**Determination of the biaxial strain in the (001) plane that yields a prescribed band gap in Si (diamond)**

A sequence of runs with revPBE in SIESTA is carried out to identify the biaxial strain in the (001) plane at which the band gap of Si (diamond) equals 0.546 eV within 0.020 eV. The settings considered here are restricted to 0, +1, +2 and +3 %.

The first run, at +2 %, yields 0.394 eV. This value is too low, and a single run does not show in which direction to proceed, so a second run is made at 0 %. It gives 0.701 eV.

A linear estimate from the last two runs places the target near +1.0 %. The closest setting available is +1 %, and it yields 0.546 eV. With this value, the target of 0.546 eV is met within the tolerance, so the search was ended after three runs.